The task is to find, among 12 films with (010) faces, a crystal with an ionisation energy of 4.752 eV, within 0.200 eV. The ionisation energy is computed for one candidate after another, using PBEsol in Quantum ESPRESSO.

The table lists the mean nearest-neighbour distance of each candidate. These values come from earlier calculations.

| candidate | crystal structure | film | mean nearest-neighbour distance (Å) |
|---|---|---|---|
| HfSnO4(010) | P2_1/c | 4.8 Å | 1.976 |
| CaAl2O4(010) | P2_1/m | 7.5 Å | 1.934 |
| SiGeO4(010) | P2_1/c | 6.5 Å | 1.759 |
| AlGa3As3P(010) | Cm | 9.9 Å | 2.392 |
| InAlN2(010) | Pna2_1 | 10.0 Å | 1.917 |
| Al2GaIn2As5(010) | Cm | 4.1 Å | 2.445 |
| BaCSNCl(010) | P2_1/m | 11.4 Å | 1.961 |
| Y2Sc2AlPN4(010) | Imm2 | 4.5 Å | 2.109 |
| Li2HfO3(010) | C2/c | 4.5 Å | 2.025 |
| K2PdO2(010) | Immm | 10.5 Å | 2.227 |
| Sr2PdO3(010) | Immm | 4.0 Å | 2.127 |
| Ta2O5(010) | Pmmn | 19.5 Å | 1.931 |

For films with (010) faces, earlier results link the mean nearest-neighbour distance to the ionisation energy. A larger mean nearest-neighbour distance mostly comes with a lower ionisation energy. The search follows this trend.

The search begins with InAlN2(010), which gives 5.580 eV. That value is too high. A larger mean nearest-neighbour distance should help, so we try Li2HfO3(010) (2.025 Å). The result is 4.847 eV. The tolerance is met. We have found the crystal after two runs.